Screening crystals of space group P-3m1 that contain nickel for a given formation energy

Among 9 crystals of space group P-3m1 that contain nickel, one with a formation energy of -0.30 eV/atom within 0.02 eV/atom is sought. Each candidate is calculated separately using r2SCAN in VASP. For each candidate, the mean nearest-neighbour distance is already known from earlier calculations and is shown in the table.

\begin{tabular}{lr}
\hline
candidate & mean nearest-neighbour distance (Å) \\
\hline
Cr3NiSb4 & 2.7102 \\
AlNi2 & 2.4024 \\
Cr3NiAs4 & 2.5211 \\
Cr3NiBi4 & 2.8070 \\
Al2Ni & 2.4539 \\
NiCuSb2 & 2.5842 \\
In4NiCu7 & 2.6270 \\
ZnNiSn2 & 2.5696 \\
Ti3NiRh2 & 2.6213 \\
\hline
\end{tabular}

For crystals of space group P-3m1 that contain nickel, earlier results indicate that the formation energy is mostly higher when the mean nearest-neighbour distance is larger. This rule guided the next choice.

The first calculation is for Cr3NiBi4 and gives 0.10 eV/atom. The value is above the target, and NiCuSb2, with a smaller mean nearest-neighbour distance of 2.5842 Å, is tried next. It gives -0.14 eV/atom. A straight line through the last two results puts the target at a mean nearest-neighbour distance of about 2.4357 Å. Of the crystals left, Al2Ni comes nearest, at 2.4539 Å, and gives -0.31 eV/atom. Since the result agrees with -0.30 eV/atom, this crystal is the one that was looked for.